Among 10 crystals of space group Pmm2, the aim is to find one with a density of states near the Fermi level of 0.13 states/eV per atom, within 0.01 states/eV per atom. The density of states near the Fermi level is calculated with PBE+D3(BJ) in VASP 6.6.1, one candidate at a time. The table below lists the candidates together with their mean atomic mass, which is already known.

```
candidate  mean atomic mass (u)
ZrTiP2Cl2                 45.32
AlBPN                     20.69
Al2GaPN4                  26.34
HfSnPbC                  129.10
AlGaP2N4                  26.84
HgSnTeSe                 131.47
MgSiI2O2                  56.36
MgSnI2O2                  71.47
MgGeI2O2                  63.79
MgPbI2O2                  86.22
```

Earlier results for crystals of space group Pmm2 show that a higher mean atomic mass mostly goes with a higher density of states near the Fermi level. This trend guides the choice of candidates. The search starts with MgSnI2O2, which gives 0.19 states/eV per atom. The target lies below this value. The next crystal should have a lower mean atomic mass, and MgSiI2O2, at 56.36 u, is chosen. Its result is 0.20 states/eV per atom. The rule of thumb fails for MgSiI2O2, whose result lies further from the target. Other factors besides the mean atomic mass must play a role. The search proceeds. Since the result is too high, a candidate with a lower mean atomic mass is chosen. AlGaP2N4 has a mean atomic mass of 26.84 u and gives 0.13 states/eV per atom. With this result the sought crystal is found. The search is complete.